## Using the pressure to bring the mean nearest-neighbour distance of Lu4Ti3O12 (R-3) to a chosen value

What we set out to find was the pressure that brought the mean nearest-neighbour distance of Lu4Ti3O12 (R-3) to 1.9595 Å within 0.0020 Å, using MACE-MPA-0 calculations in MACE 0.3.16. Only the settings 0, 4, 8 and 16 GPa are admissible for the calculations.

We started at 0 GPa and got 2.0064 Å.

At this point the value was too high. We knew that pressure usually brings the atoms closer together, so we moved to 8 GPa, which gave 1.9782 Å.

From the last two runs, a linear estimate gave about 13.3 GPa. We could not run exactly there, so we took 16 GPa and got 1.9593 Å.

This result was close enough to the target of 1.9595 Å, and the search ended after three runs.